Which of 15 crystals that contain bromine has a shear modulus of 23.4 GPa, within 0.6 GPa? We answer this by calculating candidates one by one with r2SCAN in GPAW 26.7.0.

The following table gives the volume per atom of the candidates, as found in earlier calculations.

```
candidate          structure  volume per atom (Å³)
NaLi3Br4               Pm-3m                 22.39
CsGeBr3     cubic perovskite                 34.22
Cs2BrCl              Heusler                 38.08
LiBr             zinc blende                 25.30
SrCa2AsBr3            P4/mmm                 31.64
Cs2AgBiBr6             Fm-3m                 36.57
NaBr               rock salt                 26.38
CsPbBr3     cubic perovskite                 41.93
CuBr               rock salt                 19.32
CsBr               rock salt                 49.05
KPbBr3      cubic perovskite                 41.39
Li4BrCl3               Pm-3m                 17.79
Cs2IBr               Heusler                 45.12
Li4Br3Cl               Pm-3m                 19.79
Sr2CaAsBr3            P4/mmm                 33.38
```

For crystals that contain bromine, a larger volume per atom mostly goes with a lower shear modulus, as earlier results show. We use this to choose among the candidates.

1. Starting with Cs2BrCl, we obtain 9.3 GPa.
2. That falls short, so a crystal with a smaller volume per atom is next. For Li4BrCl3, with a volume per atom of 17.79 Å³, we find 22.8 GPa.

This crystal is the one we were looking for, found after two runs.